Matching a wanted formation energy within crystals of space group I4_1/a

Question: which of 15 crystals of space group I4_1/a has a formation energy of -1.28 eV/atom, within 0.10 eV/atom? The formation energy is calculated one candidate at a time with SevenNet-l3i5 in SevenNet.

Known volumes per atom of the candidates, from earlier calculations:

| candidate | volume per atom (Å³) |
|---|---|
| HfGeO4 | 10.569 |
| BiAsS4 | 23.310 |
| AgReO4 | 15.149 |
| CaTeO4 | 13.691 |
| YNbO4 | 12.859 |
| ZrTiO4 | 11.088 |
| HfSnS4 | 21.427 |
| HfTiO4 | 10.786 |
| HfGeSe4 | 23.614 |
| NbAlO4 | 10.021 |
| TiSnO4 | 11.091 |
| AuReO4 | 15.240 |
| KBrO4 | 17.621 |
| CaSO4 | 11.754 |
| CaSeO4 | 13.021 |

For crystals of space group I4_1/a, earlier results link volume per atom and formation energy: where the volume per atom is larger, the formation energy is mostly higher as well. This sets the order of the search.

The search starts at BiAsS4, which gives a formation energy of -0.01 eV/atom.

To bring the value down, KBrO4 is chosen for its smaller volume per atom (17.621 Å³). Result: -0.39 eV/atom.

Too high. CaTeO4, whose volume per atom is 13.691 Å³, is smaller in volume per atom and gives -1.73 eV/atom.

Drawing a straight line through the last two results gives about 15.011 Å³ for the volume per atom. Of those left, AgReO4 (15.149 Å³) is nearest: -1.25 eV/atom.

This crystal meets the target within the tolerance. The search stops here.